Tuning the density of SiGe3 (R3m) by share of Si replaced by Sn

Search over share of Si replaced by Sn for SiGe3 (R3m). Target density: 5.45 g/cm³ within 0.04 g/cm³. Each run is an LDA calculation in the unnamed code. The choice is limited to 0, 33.3, 66.7 and 100 %. Runs at other settings are not possible.

Run 1, at 0 %: 4.76 g/cm³. An extreme setting was used for the first run. The value it gave was too low. The search can only move one way from there. 33.3 % came next. It gave 5.09 g/cm³. Drawing a straight line through the two latest runs points to about 70 %. So the next run is at 66.7 %, which gives 5.36 g/cm³. Not far enough yet. Going on to 100 % gives 5.58 g/cm³. The target of 5.45 g/cm³ is not met by any setting. It lies between the results for 66.7 % and 100 %. Both miss the tolerance. 66.7 % gives the closest value, 5.36 g/cm³. Interpolation suggests about 80 %.

Below is the full list of runs, kept in the order they were made.

```
share replaced (%),density (g/cm³)
0,4.76
33.3,5.09
66.7,5.36
100,5.58
```